The aim is to find the biaxial strain in the (0001) plane at which NbVCN (R3m) has a mean nearest-neighbour distance of 2.0949 Å to within 0.0010 Å. Each run is a MACE-MPA-0 calculation in MACE. The accessible settings are limited to -2.4, -1.6, -0.8 and 0 %.

We start at 0 % and obtain 2.1188 Å.

The search moves to -1.6 %, because the value is too high and stretching a crystal usually moves its atoms apart. The result there is 2.1029 Å.

A linear estimate from the last two points gives about -2.41 %. The closest setting available, -2.4 %, gives 2.0956 Å.

With the result this close to 2.0949 Å, within the tolerance, no further runs are needed. The search took three runs.

Below is a list of all runs, from first to last.

| strain (%) | mean nearest-neighbour distance (Å) |
|---|---|
| 0 | 2.1188 |
| -1.6 | 2.1029 |
| -2.4 | 2.0956 |